We look for an ionisation energy of 4.686 eV, within 0.100 eV, among 9 films with (010) faces. The candidates are calculated one after the other with PBEsol, run in VASP 6.6.1.

Earlier calculations provide a useful starting point. The table lists the band gap of every candidate.

| candidate | crystal structure | film | band gap (eV) |
|---|---|---|---|
| In3SbAsP(010) | Imm2 | 8.7 Å | 0.643 |
| Sc3Al2N5(010) | Immm | 4.4 Å | 1.133 |
| AlBN2(010) | Pmc2_1 | 15.0 Å | 2.076 |
| TlBS3(010) | P2_1/c | 11.8 Å | 1.812 |
| ScTaO4(010) | P2/c | 11.4 Å | 3.958 |
| ZrHfS4(010) | P2_1/m | 7.5 Å | 1.124 |
| ZnCl2(010) | Pna2_1 | 15.6 Å | 3.541 |
| ScInN2(010) | – | 9 Å, Sc at the surface | 1.398 |
| Mg2ZnHgSe4(010) | Cm | 4.2 Å | 2.338 |

Among films with (010) faces, a larger band gap has mostly gone with a higher ionisation energy in earlier results. This helps us decide which candidate to try.

We begin with ZrHfS4(010). Its ionisation energy comes out as 5.597 eV.

Too high. To bring the value down, we move to a smaller band gap. The next candidate is In3SbAsP(010) with 0.643 eV, and it gives 4.702 eV.

We are now within the tolerance, so this is the crystal the search was meant to find.